Sought: a crystal, out of 9 crystals of space group Cmmm, whose volume per atom is within 0.200 Å³ of 14.548 Å³. Method: LDA. Program: VASP. One candidate per run.

Known mean atomic mass of the candidates:

| candidate | mean atomic mass (u) |
|---|---|
| TiTa | 114.4 |
| W2SiGe | 117.1 |
| HfV2WO8 | 49.4 |
| Hf4Si3Ge | 108.9 |
| AgAuPd2 | 129.4 |
| ZrTiO4 | 33.8 |
| CoPt3O6 | 74.0 |
| CoCu3 | 62.4 |
| TaMo | 138.4 |

For crystals of space group Cmmm, earlier results indicate that the volume per atom is mostly larger when the mean atomic mass is higher. This is used to select candidates. The first candidate is ZrTiO4. Its volume per atom comes out as 11.292 Å³. Below target, so the next choice is CoPt3O6, with a higher mean atomic mass of 74.0 u. It yields 10.749 Å³. With CoPt3O6 the result moved away from the target. The dependence on mean atomic mass is only approximate, and further candidates are tried. Since the result falls short of the target, the search turns to AgAuPd2, whose mean atomic mass is higher, at 129.4 u. Its result is 15.356 Å³. A straight line through the last two results puts the target at a mean atomic mass of about 119.7 u. Of the remaining candidates, W2SiGe comes nearest (117.1 u). It gives 14.641 Å³. This crystal satisfies the tolerance for the target value 14.548 Å³, which ends the search after four runs.